We search 11 crystals of space group I4mm for an elastic constant C11 of 201.6 GPa within 20.0 GPa, running SevenNet-l3i5 in SevenNet 0.13.0 on one candidate after another. Earlier calculations give the volume per atom of each candidate, as listed below.

| candidate | volume per atom (Å³) |
|---|---|
| HfTi2CN2 | 10.7 |
| Fe4Ni3 | 11.4 |
| YCu2SiGe | 16.4 |
| Zr4Ti4Ag3Au | 19.4 |
| MnFeNi | 10.8 |
| TaNbCrC3 | 10.7 |
| CoNiRuSi6 | 13.7 |
| ZrHfTiN3 | 11.3 |
| Al4CoNiRh2 | 12.9 |
| Nb2WCN2 | 10.9 |
| TiTaNbSi3 | 17.1 |

The choice draws on earlier results for crystals of space group I4mm: where the volume per atom is larger, the elastic constant C11 is mostly lower.

The first candidate is Zr4Ti4Ag3Au, with an elastic constant C11 of 161.8 GPa.

Too low. The next choice is TiTaNbSi3, with a smaller volume per atom of 17.1 Å³, and it returns 214.8 GPa.

TiTaNbSi3 meets the target with 214.8 GPa, after two runs.